The question is which pressure gives InBP2 (R3m) a density of states at the Fermi level of 0.168 states/eV per atom, with a tolerance of 0.008 states/eV per atom. PBE calculations in VASP settle it. The crystal structures were relaxed beforehand with PBEsol. The choice is limited to 0, 1.5, 3, 4.5 and 6 GPa, since calculations are possible at these settings and at no others.

The first run, at 3 GPa, gives 0.133 states/eV per atom. That is too low, and one run does not show which way to go, so a second run follows at 6 GPa. It gives 0.223 states/eV per atom. A straight line through the last two runs reaches the target at about 4.2 GPa. The nearest available setting, 4.5 GPa, gives 0.173 states/eV per atom. That result is within the tolerance, and the search stops after three runs.

Taken together, the runs form the sequence shown in the table below, from first to last.

```
pressure (GPa)  DOS at the Fermi level (states/eV per atom)
3                                                     0.133
6                                                     0.223
4.5                                                   0.173
```